## Finding among crystals that contain potassium a crystal with a given minimum direct gap

Which of 11 crystals that contain potassium has a minimum direct gap of 0.9 eV, within 0.1 eV? The minimum direct gap is calculated for one candidate at a time with PBEsol in VASP. Previous calculations have determined the mean nearest-neighbour distance of each candidate. These values are collected in the table below.

| candidate | structure | mean nearest-neighbour distance (Å) |
|---|---|---|
| K2TeO3 | P-3 | 2.1645 |
| KScSiO4 | P6_3 | 1.8535 |
| K2Te | Pnma | 3.4551 |
| KLiSe2 | P6_3/mmc | 2.7808 |
| KMgBO3 | P6_3/mmc | 1.7221 |
| K2CaH4 | I4/mmm | 2.3399 |
| K2CdSiS4 | I-42m | 2.4127 |
| RbKTiCl6 | F-43m | 2.5869 |
| CsKSiF6 | F-43m | 2.0093 |
| KLuHf2Se6 | Amm2 | 2.6847 |
| KLiTa2O6 | C2 | 2.0385 |

Previous results for crystals that contain potassium point to a common trend, in which candidates with a larger mean nearest-neighbour distance mostly have a smaller minimum direct gap. This trend is used to pick the next candidate.

The first crystal to be calculated is K2CdSiS4, and the result is 2.2 eV. The last result exceeds the target, so KLiSe2 is calculated next, with a larger mean nearest-neighbour distance of 2.7808 Å. It gives 0.9 eV. That meets the target of 0.9 eV within the tolerance, and the search stops after two runs.